**Candidates among crystals of space group Pm-3m for a required maximum atomic spin moment**

For 8 crystals of space group Pm-3m, the maximum atomic spin moment is computed one by one with PBEsol using SIESTA, until a value of 0.391 μB within 0.080 μB is found. The density of states near the Fermi level of each candidate is known from earlier calculations and is listed in the following table.

| candidate | DOS within 0.2 eV of the Fermi level (states/eV per atom) |
|---|---|
| Co3SnC | 0.896 |
| ZnCo3C | 0.891 |
| Mn3AlC | 0.740 |
| Cr4C3N | 0.815 |
| Mn3PdN | 0.738 |
| TiCr3N4 | 0.645 |
| Mn3ZnN | 0.777 |
| V3CdN | 1.210 |

The choice is guided by earlier results for crystals of space group Pm-3m, in which the maximum atomic spin moment is mostly smaller where the density of states near the Fermi level is higher. The first candidate is Mn3ZnN, and its maximum atomic spin moment comes out as 1.283 μB. Since the result is too high, a higher density of states near the Fermi level is required. The candidate Co3SnC (0.896 states/eV per atom) gives 0.394 μB. This crystal is accordingly taken as the one that was looked for, and no further crystals are examined.